**Screening crystals that contain bromine by mean nearest-neighbour distance**

Which of 11 crystals that contain bromine has a mean nearest-neighbour distance of 2.84 Å, within 0.04 Å? Each candidate is calculated in turn. The calculations use SevenNet-0 in SevenNet.

Known values of the mean atomic mass for the candidates are these.

\begin{tabular}{lrr}
\hline
candidate & structure & mean atomic mass (u) \\
\hline
Tl2BrF & P4/mmm & 126.9 \\
Mg8As4Br3Cl & R-3m & 48.1 \\
Rb2IBr & P4/mmm & 94.4 \\
Rb2TeBrF6 & Fm-3m & 49.2 \\
InSnBrO3 & Pmmm & 60.2 \\
Mg2PBr & R3m & 39.9 \\
Li8H6BrClO6 & Pm & 12.4 \\
MgZnBr4 & Cmmm & 68.2 \\
Cs2PtBr6 & Fm-3m & 104.5 \\
CsMgBr3 & R-3m & 79.4 \\
Sr2Br2O & Cmmm & 70.2 \\
\hline
\end{tabular}

Earlier results cover crystals that contain bromine. In them, a larger mean nearest-neighbour distance usually accompanies a higher mean atomic mass. That trend guides which candidate comes next. The search starts with Rb2TeBrF6. The result is 2.43 Å. Too low. The next pick is Sr2Br2O, whose mean atomic mass is higher, at 70.2 u. The result is 2.82 Å. This crystal is the one sought. The search ends.